There are 11 candidates, all crystals that contain tellurium. The goal is a density of 3.6 g/cm³, with a tolerance of 0.1 g/cm³. Calculations use PBE in VASP, one crystal at a time. For every candidate, the mean atomic mass is already known:

| candidate | structure | mean atomic mass (u) |
|---|---|---|
| Mg5Te2 | R3m | 54 |
| HoAlTe3 | cubic perovskite | 115 |
| BeTe | rock salt | 68 |
| Co2Te | I4/mmm | 82 |
| In3SbTe2 | P-3m1 | 120 |
| Na2P2Te | I4/mmm | 47 |
| MgBe2Te3 | P3m1 | 71 |
| MgTe4 | P-43m | 107 |
| B2Te | P-6m2 | 50 |
| Sn3Te2 | P4/nmm | 122 |
| ScBiTe3S | P4mm | 111 |

Among crystals that contain tellurium, a higher mean atomic mass mostly goes with a higher density. Earlier results show this. The choice of candidate follows it. The first candidate is Sn3Te2. Its density comes out at 6.5 g/cm³. The result exceeds the target. So the search moves to a lower mean atomic mass, picking MgBe2Te3 (71 u). The result is 4.5 g/cm³. The linear estimate calls for a mean atomic mass near 48 u. The closest remaining candidate is Na2P2Te, with 47 u. The result is 3.6 g/cm³. This is the crystal sought. The search ends.